Question: what strain along [100] under uniaxial stress gives CeAlGe (I4_1md) a uniaxial stress of −2.0 GPa, within 0.3 GPa? The runs below use PBEsol as implemented in GPAW 26.7.0. Runs are available at -3, -1.5, +1.5 and +3 % and at no other settings.

Starting at +3 %, I get 2.3 GPa.

Result so far: too high. It is known that more stretching needs more tensile stress, which points to +1.5 %. That run gives 1.2 GPa.

Drawing a straight line through the last two results puts the target near −2.9 %. At −3 %, the nearest setting, I obtain −2.5 GPa.

With the target between the values at −3 % and +1.5 %, I choose −1.5 % next. The result is −1.2 GPa.

The search ends without a match. Results for −3 % and −1.5 %, adjacent settings, fall on either side of −2.0 GPa, and both are outside the tolerance. −3 % comes closest at −2.5 GPa. Interpolating linearly between them, I estimate the target setting at about −2.4 %.